The biaxial strain in the (001) plane at which the volume per atom of Cu3Ag3Sn2 (Pm) reaches 16.251 Å³, within 0.050 Å³, is determined from PBEsol calculations performed with VASP 6.6.1. The search was confined to the discrete settings -1.5, 0, +1.5 and +3 %.

At −1.5 %, a value of 15.872 Å³ is obtained. Because stretching a crystal usually gives it more volume and the current value was too low, +1.5 % was chosen for the next run, giving 16.349 Å³. The target is bracketed by the runs at −1.5 % and +1.5 %. An intermediate setting, 0 %, gives 16.079 Å³. No setting meets the tolerance. The neighbouring settings 0 % and +1.5 % give results either side of the target of 16.251 Å³, but neither lies close enough. The nearer is +1.5 %, with 16.349 Å³, and a straight line between the two results reaches 16.251 Å³ at about +1.0 %.